The question was which of 13 crystals that contain zirconium had an effective electron mass of 0.729 mₑ, within 0.050 mₑ. I calculated the effective electron mass for one candidate at a time with MS2 in VASP 6.6.1.

For each candidate, the band gap from earlier calculations is shown in the table.

| candidate | band gap (eV) |
|---|---|
| KLaZr2O6 (I-42m) | 4.0 |
| MgZrO3 (P4mm) | 2.5 |
| Ba2ZrHfO6 (Fm-3m) | 3.6 |
| ZrSi2GeO8 (C2/m) | 3.4 |
| ZrGeO4 (Pmn2_1) | 2.2 |
| ZrO2 (fluorite) | 3.7 |
| Ba2ZrPbO6 (I4/m) | 2.4 |
| Sr2ZrHfO6 (C2/m) | 4.0 |
| Zr2HfSiO8 (C2/m) | 2.8 |
| BaZr2PbO6 (P4mm) | 3.2 |
| Zr3Si5C8 (P-4) | 0.6 |
| KLaZrTiO6 (I-4) | 3.0 |
| BaCaZr2O6 (I-42m) | 4.0 |

Earlier results for crystals that contain zirconium showed that those with a larger band gap mostly had a larger effective electron mass, so I used that to guide the choice. I started with MgZrO3, which gave 0.446 mₑ. Since the value was too low, I went for KLaZrTiO6, with a larger band gap of 3.0 eV. It came out at 1.562 mₑ. A straight line through the last two results put the target at a band gap of about 2.6 eV. Of the crystals left, Zr2HfSiO8 came nearest (2.8 eV), and it gave 0.717 mₑ. The result was within the tolerance, so the search among the crystals ended here after three runs.